The question was at which biaxial strain in the (0001) plane the minimum direct gap of BP (P-6m2) comes to 0.68 eV, within 0.01 eV. We answered it with LDA (VWN) calculations in FLEUR. The geometries come from an earlier relaxation with rev-vdW-DF2. The accessible settings are restricted to -2, -1, 0, +1 and +2 %.

A first calculation at +1 % yielded 0.73 eV.

The result exceeded the target. A second run at 0 % was needed to see which way to move, and it gave 0.71 eV.

The last change moved toward the target but fell short. A run further on, at -1 %, gave 0.68 eV.

This lies within the tolerance of the target value. No further runs are needed.

The runs described in this section are listed below in the order of execution.

```
strain (%)  minimum direct gap (eV)
1                              0.73
0                              0.71
-1                             0.68
```